# Locating a target longitudinal speed of sound among crystals of space group P3m1 that contain nitrogen

Among 14 crystals of space group P3m1 that contain nitrogen, one with a longitudinal speed of sound of 7.30 km/s, within 0.10 km/s, is sought. Candidates are calculated one at a time with r2SCAN in the unnamed code.

The table gives the known mean atomic mass of each candidate.

| candidate | mean atomic mass (u) |
|---|---|
| GaIn2N3 | 56.90 |
| ZrMoN | 67.06 |
| TaNbN | 95.95 |
| Hf2NbCN2 | 81.65 |
| YScInN3 | 48.45 |
| AlIn3As3N | 76.28 |
| HfNbN | 95.13 |
| HfRuN | 97.86 |
| Nb2WCN2 | 68.28 |
| Hf2VCN2 | 74.66 |
| MgZrN2 | 35.89 |
| HfWN | 125.45 |
| Zr2HfC2N | 66.49 |
| TaMoN | 96.97 |

Earlier results for crystals of space group P3m1 that contain nitrogen show that those with a higher mean atomic mass mostly have a lower longitudinal speed of sound. The choice of candidate follows this rule.

First, ZrMoN is calculated, giving 6.86 km/s. Since the result is too low, GaIn2N3 is taken next, with its lower mean atomic mass of 56.90 u. It gives 6.01 km/s. For GaIn2N3, the result departs from the target despite the rule of thumb. The mean atomic mass is evidently not the only factor, and the search proceeds. Since the result is too low, MgZrN2 is taken next, with its lower mean atomic mass of 35.89 u. It gives 7.66 km/s. The last two results, joined by a straight line, point to a mean atomic mass of about 40.47 u. Of the remaining crystals, YScInN3, with 48.45 u, is closest and gives 7.29 km/s. The crystal sought is thus found, its value meeting the target of 7.30 km/s within the tolerance.